**Net spin moment per atom of VCo (CsCl type) as a function of share of V replaced by Hf**

For VCo (CsCl type), which share of V replaced by Hf gives a net spin moment per atom of 0.68 μB? Within 0.03 μB is close enough. Calculations with WC in FLEUR MaX-R8.1 will tell. The structures were relaxed beforehand with r2SCAN. The available settings are 0, 25, 50, 75 and 100 %. No others can be run.

Run one, at 0 %, returns 0.93 μB.

Starting at an extreme setting gave a value that was too high. Only one direction is now open. The next run uses 50 % and returns 0.76 μB.

A straight line through the last two runs reaches the target at about 74 %. The nearest setting available is 75 %. It gives 0.63 μB.

Settings 50 % and 75 % sit next to each other. Their results lie either side of 0.68 μB. Neither falls within the tolerance. The best available is 75 %, at 0.63 μB. Drawing a line between the two results gives about 65 %.